**Searching crystals of three elements for a target density of states near the Fermi level**

This search looks for a density of states near the Fermi level of 0.65 states/eV per atom, within 0.02 states/eV per atom, among 13 crystals of three elements, calculating one candidate at a time with MS2 in GPAW. All calculations use structures previously relaxed with rev-vdW-DF2. For guidance, the mean atomic mass of each candidate is given here.

\begin{tabular}{lrr}
\hline
candidate & structure & mean atomic mass (u) \\
\hline
MoSnTe4 & P2/m & 120.84 \\
ZnSnTe2 & P4mm & 109.82 \\
Te3CS & Cm & 85.37 \\
Fe2Ge2O5 & P-3m1 & 37.44 \\
SiPb2C & P-6m2 & 113.62 \\
SiSn2C & P-6m2 & 69.38 \\
CuSn3O4 & P4mm & 60.46 \\
MoSnS4 & P2/m & 57.15 \\
NbSbBr & P-6m2 & 98.19 \\
Si2GeC3 & P3m1 & 27.47 \\
Ga2Ge2Te5 & P-3m1 & 102.52 \\
TaSi2C3 & P3m1 & 45.53 \\
Mn2Ge2O5 & P-3m1 & 37.24 \\
\hline
\end{tabular}

For crystals of three elements, earlier results show mean atomic mass and density of states near the Fermi level mostly rising together. A higher mean atomic mass therefore points to a higher density of states near the Fermi level.

The search starts with MoSnS4, which gives 0.38 states/eV per atom. Too low, so the search moves to a higher mean atomic mass and takes ZnSnTe2 (109.82 u), which yields 0.39 states/eV per atom. A higher mean atomic mass should raise the result, so MoSnTe4 (120.84 u) follows and gives 0.64 states/eV per atom. With this result, the crystal sought is found after three runs.